Search over biaxial strain in the (111) plane for a target strain normal to the plane of Si3N4 (I-43d)

A search was made for the biaxial strain in the (111) plane that brought the strain normal to the plane of Si3N4 (I-43d) to -1.0 %, within 0.1 %, using calculations with PBEsol in VASP. Only the settings -2.4, -1.2, +1.2 and +2.4 % were accessible to the calculations.

Starting at -2.4 %, the calculation gave a value of 1.2 %. The current value was too high, and because a crystal that is stretched in a plane usually gets thinner across it, the search turned to the side this implied. At -1.2 % the result was 0.6 %. Drawing a straight line through the two most recent results gave an estimate of about +2.0 %. At +2.4 %, the nearest setting available, the value was -1.0 %. The value was within the tolerance, so the search concluded after three runs.